**The ionisation energy of films that contain nitrogen and the choice of a candidate**

Here the task is to find, among 13 films that contain nitrogen, a crystal with an ionisation energy of 4.11 eV, within 0.07 eV. The ionisation energy is calculated in the unnamed code with PBEsol, candidate by candidate. The table below lists the band gap of each candidate, taken from calculations made earlier.

\begin{tabular}{lrrr}
\hline
candidate & crystal structure & film & band gap (eV) \\
\hline
Al3GaIn2N6(10-10) & – & 9 Å, In at the surface & 1.19 \\
MgGeN2(11-20) & P3m1 & 16.0 Å & 0.59 \\
AlGa3PN3(010) & Cm & 5.0 Å & 1.35 \\
AlGa3P2N2(010) & Cm & 5.3 Å & 0.84 \\
Sc4AlN5(010) & Immm & 6.6 Å & 0.38 \\
Sc3AlN4(010) & C2/m & 6.2 Å & 0.97 \\
ScAlN2(110) & P4/mmm & 6.4 Å & 1.30 \\
Mg3N2(10-10) & P6\_3/mmc & 6.0 Å & 0.46 \\
BeInN(001) & Cmce & 5.0 Å & 0.86 \\
Al4As3N(10-10) & – & 14 Å, N at the surface & 0.91 \\
HC2N3(110) & Cmc2\_1 & 3.9 Å & 2.55 \\
MgSiN2(11-20) & P3m1 & 10.8 Å & 1.66 \\
CdCN2(11-20) & R-3m & 5.3 Å & 2.18 \\
\hline
\end{tabular}

Since earlier results for films that contain nitrogen mostly pair a larger band gap with a higher ionisation energy, the candidates are chosen accordingly.

Sc3AlN4(010) is taken first, with a result of 3.54 eV.

The value falls short of the target, so the search moves to a larger band gap, taking AlGa3PN3(010) (1.35 eV). Its result is 5.41 eV.

By a linear estimate, a band gap of about 1.09 eV should meet the target. Among the remaining crystals, Al3GaIn2N6(10-10) lies nearest with 1.19 eV. Its result is 5.20 eV.

After three runs, the search closes without a crystal of the required kind. The rule applied throughout, together with the values obtained, points to a band gap between 0.97 eV and 1.19 eV, yet no remaining candidate lies in that range. Of the computed crystals, Sc3AlN4(010) comes nearest, with 3.54 eV.